We look for the biaxial strain in the (001) plane at which MnIr (P4/mmm) has a density of 16.02 g/cm³, within 0.01 g/cm³, using PBEsol in VASP. Keep in mind that runs can be done only at 0, +0.5, +1 and +1.5 %.

At 0 %, the first result is 16.20 g/cm³. So far the result is too high, and stretching a crystal usually lowers its density. That points to +0.5 % as the next setting. It gives 16.11 g/cm³. From the last two runs, a linear estimate places the target at about +1.00 %. At +1 %, the nearest available setting, we obtain 16.02 g/cm³. This is within the tolerance, so the search ends here.

The following table gives each of these runs in turn, from first to last.

```
strain (%)	density (g/cm³)
0	16.20
0.5	16.11
1	16.02
```